Among 12 crystals of space group C2, a crystal is sought with a formation energy of −0.885 eV/atom, within a tolerance of 0.100 eV/atom. The formation energy of each candidate is calculated in turn with PBEsol, using GPAW.

The candidates, together with their volumes per atom from earlier calculations, are listed below.

| candidate | volume per atom (Å³) |
|---|---|
| WC3O8 | 9.2 |
| YHf2InO7 | 15.5 |
| ZrSi3O8 | 17.8 |
| CuAg3Hg2Sn2Te8 | 31.9 |
| Al2GaIn2As5 | 24.8 |
| TaVSi2Ge2 | 14.4 |
| LaLuSi2O7 | 13.4 |
| MgCdSi2As2P2 | 22.1 |
| Al3GaOs2 | 13.9 |
| LuScSi2O7 | 12.0 |
| K4ZrHfF12 | 14.2 |
| AlCuBi2P2 | 21.9 |

In earlier results for crystals of space group C2, the volume per atom and the formation energy mostly rise together, those with a larger volume per atom having a higher formation energy. This serves as a guide to the choice.

1. For TaVSi2Ge2, the first candidate, the calculation yields −0.355 eV/atom.
2. The result lies above the target. A candidate with a smaller volume per atom is therefore selected, namely LuScSi2O7, at 12.0 Å³, and its calculation yields −3.215 eV/atom.
3. The last two results, joined by a straight line, point to a volume per atom of about 14.0 Å³. This is best matched among the remaining candidates by Al3GaOs2 (13.9 Å³), for which the value is −0.443 eV/atom.
4. Drawing a straight line through the two most recent results, the target corresponds to a volume per atom of approximately 13.6 Å³. The closest remaining candidate is LaLuSi2O7, at 13.4 Å³, which gives −3.207 eV/atom.

The search concluded without a result after four runs. Taken together with the guiding criterion, the computed values indicate a volume per atom between 13.4 Å³ and 13.9 Å³ for the sought crystal, but no untried candidate lies within that range. Of the crystals studied, Al3GaOs2 came nearest, with −0.443 eV/atom.